Which of 12 sheets that contain bromine has a band gap of 1.046 eV, within 0.080 eV? The band gap is calculated for one candidate at a time with rev-vdW-DF2 in VASP 6.6.1.

Earlier calculations provide the mean nearest-neighbour distance for every candidate, as shown below.

| candidate | form | mean nearest-neighbour distance (Å) |
|---|---|---|
| PbIBr | 2 layers | 3.1240 |
| InBr | single layer | 3.0161 |
| In2BrCl | single layer | 2.9271 |
| GaSBr | single layer | 2.4644 |
| WAsBr | single layer | 2.5929 |
| CrGaS2Br2 | single layer | 2.4521 |
| CrAsBr | single layer | 2.4776 |
| CdNi2Br6 | single layer | 2.5669 |
| BiBr3 | 2 layers | 2.8916 |
| MoBr2O2 | 2 layers | 2.0386 |
| PbBr2 | 4 layers | 3.0519 |
| NbS2Br2 | single layer | 2.3988 |

The choice is guided by earlier results for sheets that contain bromine, in which the band gap is mostly larger where the mean nearest-neighbour distance is larger. Calculation begins with NbS2Br2, whose band gap is 1.579 eV. To lower the result, MoBr2O2, with a smaller mean nearest-neighbour distance of 2.0386 Å, is calculated next: 1.093 eV. This crystal is therefore the one sought, and the search ends.